We search for the share of Al replaced by Y at which the mean nearest-neighbour distance of Al2O3 (R-3c) reaches 2.24 Å within 0.02 Å, using PBEsol calculations in SIESTA. The available settings are limited to 0, 25, 50, 75 and 100 %.

The first run, at 50 %, gives 1.96 Å.

This is too low, and a single run does not show which way to go, so we add a run at 0 %. It gives 1.86 Å.

The change goes the wrong way, so the next run uses 100 %, on the other side, and gives 2.23 Å.

This satisfies the tolerance, and the search concludes.